For La2S3 (Pnma), we look for the biaxial strain in the (001) plane that brings the volume per atom to 23.823 Å³, within 0.020 Å³. Each setting is calculated with LDA, using GPAW. Only the following settings can be run: 0, +0.5, +1 and +1.5 %.

Run 1 is at +1.5 %. It gives 23.971 Å³.

Current value: too high. Because stretching a crystal usually gives it more volume, the search moves toward +1 %. Result: 23.833 Å³. With this, the target 23.823 Å³ is met within the tolerance. The search is complete.